PBE calculations in VASP, one candidate at a time, are used to find which of 12 crystals that contain thallium reaches a minimum direct gap of 1.266 eV within 0.070 eV.

Each candidate's formation energy, taken from earlier calculations, is listed in the table.

| candidate | structure | formation energy (eV/atom) |
|---|---|---|
| InTlTe2 | I4/mcm | -0.367 |
| LaTlSeS | R3m | -1.494 |
| KTlI2 | P-3m1 | -1.166 |
| TlAu3O2 | P-3m1 | -0.126 |
| Cs2GaTlI3F3 | R3m | -1.489 |
| YTlSeS | R3m | -1.451 |
| Cs2TlBiI6 | Fm-3m | -1.073 |
| Cs2GaTlCl3F3 | R3m | -1.742 |
| Cs2GaTlBr3F3 | R3m | -1.649 |
| TlI | rock salt | -0.776 |
| Cs2LaTlCl6 | Fm-3m | -2.004 |
| TlAgI2 | P4/mmm | -0.329 |

Earlier results show that crystals that contain thallium with a higher formation energy mostly have a smaller minimum direct gap. The selection follows this trend.

We start with Cs2LaTlCl6, whose minimum direct gap comes out as 3.955 eV. Since the value lies above the target, we turn to TlAu3O2, whose formation energy is higher at -0.126 eV/atom. It gives 1.233 eV. The search stops here: this is the crystal sought.